### Screening crystals that contain carbon by static permittivity

The goal is a crystal with a static permittivity of 5.5, within 0.4. The candidates are 13 crystals that contain carbon. We compute them one after another with PBEsol in VASP 6.6.1. Earlier calculations give the minimum direct gap of each candidate, as listed below.

| candidate | minimum direct gap (eV) |
|---|---|
| SiGeSnCO8 (Imm2) | 2.028 |
| Al4C3 (R-3m) | 1.921 |
| Sr2SiCN4 (C2/m) | 1.649 |
| Si2SnC3 (Cmc2_1) | 2.446 |
| Al2CS (P3m1) | 2.222 |
| CO2 (I-42d) | 7.993 |
| CO2 (C2) | 7.518 |
| LiGaC (P6_3/mmc) | 1.707 |
| Si5GeC6 (P3m1) | 2.989 |
| Na2MgC2O6 (R-3) | 4.519 |
| SiCO4 (I4_1md) | 4.891 |
| KTeCN (Pbcm) | 2.700 |
| CaC2 (C2/c) | 2.411 |

Among crystals that contain carbon, those with a larger minimum direct gap mostly have a lower static permittivity, according to earlier results. The search uses this trend.

Our first candidate, Si5GeC6, yields 10.6. The value lies above the target, so we move to a larger minimum direct gap. Na2MgC2O6 has 4.519 eV and gives 7.1. By a linear estimate, the target corresponds to a minimum direct gap of about 5.218 eV. SiCO4, at 4.891 eV, is the nearest remaining choice. It yields 6.1. The result is too high. We therefore pick a crystal with a larger minimum direct gap: CO2 (C2), at 7.518 eV. It gives 5.6. With this result inside the tolerance, the search identifies this crystal and stops.